## On the pressure required for a given maximum zone-centre phonon frequency without LO shift of Cd2AsCl (P3m1)

Calculations with PBE+D3(BJ), performed in CP2K, are used to determine the pressure at which Cd2AsCl (P3m1) attains a maximum zone-centre phonon frequency without LO shift of 220.3 cm⁻¹, to within 2.0 cm⁻¹. The set of settings at which calculations were possible is limited to 0, 1.5, 3, 4.5 and 6 GPa.

Calculated at 0 GPa, the value is 206.5 cm⁻¹. A value that is too low at an extreme setting leaves only one direction open. Accordingly, 1.5 GPa was examined next, and it gave 214.3 cm⁻¹. On a linear estimate from the last two points, the target should be reached at roughly 2.7 GPa. At 3 GPa, the nearest setting available, the calculation gives 219.7 cm⁻¹. This value meets the target of 220.3 cm⁻¹ within the tolerance, so no further runs are required.

The runs described above are collected in the following table, in the order in which they were carried out.

```
pressure (GPa)  max. phonon at Γ, no LO shift (cm⁻¹)
0                                              206.5
1.5                                            214.3
3                                              219.7
```